**Exercise: adjusting the thickness of a film with (001) faces to set the minimum direct gap of MgTa2O6 (P4_2/mnm)**

At what thickness of a film with (001) faces does the minimum direct gap of MgTa2O6 (P4_2/mnm) reach 4.706 eV, to within 0.006 eV? We answer this with calculations using HSE06@PBE in GPAW. The crystal structures had been relaxed with PBEsol before these calculations were carried out. Calculations are possible at 4.6, 9.2, 13.8 and 18.4 Å, but not at any setting in between.

We start at 4.6 Å, which gives 3.660 eV. At the extreme setting the value is too low. With no setting further out to try, the search has to continue on the opposite side, and 9.2 Å is the next candidate. Its result is 4.596 eV. Not far enough yet, so the next run goes further, to 18.4 Å. The result is 4.706 eV. This is within the tolerance, so the search stops here.

All of the runs mentioned in this section are set out in the table below, in order of when they were carried out.

```
thickness (Å)  minimum direct gap (eV)
4.6                              3.660
9.2                              4.596
18.4                             4.706
```